# Setting the band gap of SiSnC2 (R3m) by adjusting the biaxial strain in the (0001) plane

I search for the biaxial strain in the (0001) plane at which the band gap of SiSnC2 (R3m) comes to 0.94 eV, accepting a deviation of 0.01 eV. Each run is a PBEsol calculation in VASP 6.6.1. Runs are only possible at 0, +0.8, +1.6 and +2.4 %.

A first run at +2.4 % yields 1.04 eV. Starting from the extreme setting gave a value that is too high, so I move inward to +1.6 %. The result is 1.00 eV. That moved toward the target but fell short. I continue to +0.8 % and get 0.94 eV. With this I have met the target of 0.94 eV after three runs.